One candidate at a time, HSE06@PBE calculations in GPAW 26.7.0 give the electron affinity of 10 films that contain aluminium, with the aim of reaching 3.15 eV within 0.09 eV. Before these calculations, the structures were relaxed with PBEsol. Values of the band gap for all candidates come from earlier calculations and are shown here.

\begin{tabular}{lrrr}
\hline
candidate & crystal structure & film & band gap (eV) \\
\hline
Y2AlGaN4(010) & Cm & 5.2 Å & 2.18 \\
AlInAs2(11-20) & R3m & 6.2 Å & 0.93 \\
AlB3PN3(010) & Cm & 5.6 Å & 2.94 \\
KAlTe2(101) & I4/mcm & 5.3 Å & 3.03 \\
Al2GaAs2P(100) & Imm2 & 4.0 Å & 2.58 \\
Li3Al2GaO6(010) & C2/m & 4.3 Å & 4.05 \\
AlGaIn2As4(010) & Cm & 8.3 Å & 1.69 \\
Al2BP3(100) & I-4m2 & 7.2 Å & 1.02 \\
Li2AlGaO4(010) & C2/m & 4.3 Å & 3.68 \\
AlGaIn2O6(11-20) & R-3 & 10.5 Å & 3.01 \\
\hline
\end{tabular}

Since earlier results for films that contain aluminium show that those with a larger band gap mostly have a smaller electron affinity, the band gap of each candidate offered a guide to where its electron affinity would lie. The first result is that of Al2BP3(100): 4.51 eV. The result is too high. Turning to a larger band gap, the next candidate is Al2GaAs2P(100) (2.58 eV), which gives 3.40 eV. The last two results, joined by a straight line, point to a band gap of about 2.93 eV. Running AlB3PN3(010) (2.94 eV), the nearest remaining, gives 3.19 eV. The search ends here, as this crystal is the one that was looked for.